For AlInSbAs (Pmm2), the strain along [001] under uniaxial stress that gives a minimum direct gap of 0.336 eV, within 0.008 eV, is sought with SCAN calculations in VASP. Only the settings 0, +1.2, +2.4 and +3.6 % are available for runs.

The search starts at 0 % and gets 0.388 eV.
The first run used the extreme setting and gave a value that is too high, so only settings on one side remain. The next is +2.4 %, which gives 0.315 eV.
A linear estimate from the last two runs puts the target near +1.7 %. The closest setting, +1.2 %, yields 0.356 eV.
Between the neighbouring settings +1.2 % and +2.4 % the result passes 0.336 eV, yet neither result is within tolerance. Closest: +1.2 %, with 0.356 eV. Interpolating linearly gives about +1.8 %.